Among 10 single layers that contain selenium, we seek one whose electron affinity is 5.23 eV within 0.04 eV, calculating candidates one by one with PBEsol in GPAW. Before these calculations, the structures were relaxed using PBE.

Previous calculations provide the band gap for all of the candidates. These values are given below.

```
candidate,band gap (eV)
WSe2,1.561
MnFeP2Se6,0.410
Hf4Se5S3,0.638
ZrSe2,0.338
SnSe2,0.781
Pt3Se4S2,1.455
Ga3Se2S,1.912
In3Se2S,1.407
Sc2Sb2Te3SeS2,0.739
Al3Se2S,1.913
```

The choice is guided by earlier results for single layers that contain selenium, in which the electron affinity is mostly smaller where the band gap is larger.

We begin with MnFeP2Se6, which gives 4.52 eV.

As the result falls short of the target, the next candidate should have a smaller band gap. ZrSe2, with 0.338 eV, yields 5.24 eV.

The target of 5.23 eV is matched to within the tolerance, and the search among the crystals stops here.